This memo covers a search through 13 crystals that contain iridium for a density of 13.2 g/cm³, with a tolerance of 0.3 g/cm³. I run PBEsol calculations in VASP on one candidate at a time.

The mean atomic mass of each candidate is known in advance, as listed here.

\begin{tabular}{lr}
\hline
candidate & mean atomic mass (u) \\
\hline
TiTaNb2Ir8 (R3m) & 162.7 \\
IrO2 (rutile) & 74.7 \\
Ir2Si (P6\_3/mmc) & 137.5 \\
CuAgIrRu (P3m1) & 116.2 \\
Co3Ir4Ru (P2) & 130.8 \\
Al4Ni3Cu2Ir (P3m1) & 60.3 \\
PtIr (R-3m) & 193.7 \\
Ce2FeIrSi2 (P-4m2) & 97.4 \\
NiPd2IrSi2 (P3m1) & 86.7 \\
HfCoIr2Si4 (Pm) & 91.8 \\
Ti4Au3Ir (P4/mmm) & 121.8 \\
Cu2AgIr (P3m1) & 106.8 \\
NiPdIr2Si3Ge (Pm) & 88.3 \\
\hline
\end{tabular}

My choice follows a trend from earlier results for crystals that contain iridium: a higher mean atomic mass mostly means a higher density.

First run: Co3Ir4Ru, giving 17.1 g/cm³. Above the target, so next comes HfCoIr2Si4, whose mean atomic mass is lower at 91.8 u. It gives 10.7 g/cm³. A straight line through the last two results puts the target at a mean atomic mass of about 107.0 u. Of the remaining candidates, Cu2AgIr comes nearest (106.8 u), and it gives 13.1 g/cm³. The result meets the target value 13.2 g/cm³, so this is the crystal I was looking for.